**Finding the biaxial strain in the (0001) plane that gives TaSe2 (R-3m) a chosen in-plane stress**

The aim here is to find the biaxial strain in the (0001) plane at which the in-plane stress of TaSe2 (R-3m) reaches 2.2 GPa, to within 0.3 GPa. This was done with calculations using r2SCAN+D3(BJ) in GPAW. In practice, runs were possible at the following settings and no others: -1.6, -0.8, +0.8 and +1.6 %.

Starting at −1.6 % gives a value of −2.8 GPa. It is known that more stretching needs more tensile stress. As the result up to this point was too low, this pointed towards −0.8 %, which gave −1.3 GPa.

A straight line through the last two runs reaches the target at about +1.07 %. The nearest available setting is +0.8 %, which gives 1.2 GPa. A linear estimate based on the last two runs gives about +1.44 %. The nearest available setting is +1.6 %, and there the result is 2.4 GPa. As this falls within the tolerance, no further runs were needed.